The question is which of 11 crystals that contain antimony reaches a minimum direct gap of 1.6 eV within 0.1 eV. Each candidate gets its own HSE06 calculation in VASP. The geometries come from an earlier relaxation with r2SCAN. Each candidate is listed with its mean atomic mass, known beforehand.

| candidate | structure | mean atomic mass (u) |
|---|---|---|
| NaLi2Sb | Heusler | 39.66 |
| Rb2Mg2SbP | P4mm | 62.05 |
| LiMgSb | P6_3mc | 51.00 |
| In2SbAs | I-42d | 106.58 |
| K3SbO4 | P-43n | 37.88 |
| Al3Ga3Sb5As | P3m1 | 81.15 |
| Al2GaIn2Sb5 | R3m | 96.21 |
| AlSb | wurtzite | 74.37 |
| Cs2AuSbCl6 | Fm-3m | 79.72 |
| In6Sb5P | Pmm2 | 110.72 |
| Zn2SiSnSb4 | I-4 | 95.57 |

The choice is guided by earlier results for crystals that contain antimony, where a higher mean atomic mass has mostly come with a smaller minimum direct gap.

The first run, on In6Sb5P, gives 0.2 eV. That is too low, so I take a crystal with a lower mean atomic mass: Al3Ga3Sb5As, with 81.15 u. It gives 0.7 eV. The result is too low. Next is Rb2Mg2SbP, whose mean atomic mass is lower at 62.05 u, and it gives 1.8 eV. The result is too high. Next is AlSb, whose mean atomic mass is higher at 74.37 u, and it gives 1.6 eV. This is the crystal I was looking for.